### A worked example: the mean nearest-neighbour distance of Ta3Si2Ge4 (C222) as a function of the share of Ta replaced by Hf

Using PET-OMat-S in UPET, we will search for the share of Ta replaced by Hf at which the mean nearest-neighbour distance of Ta3Si2Ge4 (C222) comes to 2.64 Å, allowing a deviation of 0.01 Å. You cannot pick any value you like here. Runs are possible at 0, 33.3, 66.7 and 100 %, and at no other settings.

At 100 %, the first run comes out at 2.71 Å.

Because we started at an extreme setting and the result was too high, there is only one direction left to go. Next comes 33.3 %, which gives 2.64 Å. That is within the tolerance of the target, so the search is finished.